**How the thickness of a film with (110) faces can be chosen to give AlN (zinc blende) a required band gap**

In this example we ask at which thickness of a film with (110) faces the band gap of AlN (zinc blende) reaches 3.341 eV, within 0.030 eV. We answer the question with calculations using r2SCAN in VASP 6.6.1. These calculations start from crystal structures that had been relaxed with PBEsol. The available settings are limited to 4.6, 9.3, 13.9 and 18.6 Å, and the answer must be sought among these.

To begin with, we try 13.9 Å, and the result is 3.233 eV.

The value is below the target, but one run alone does not show which way to move. A second run at 4.6 Å yields 2.085 eV.

That step moved away from the target. The next run is therefore on the other side, at 18.6 Å, and gives 3.320 eV.

This is within the tolerance of the target, so the search ends here after three runs.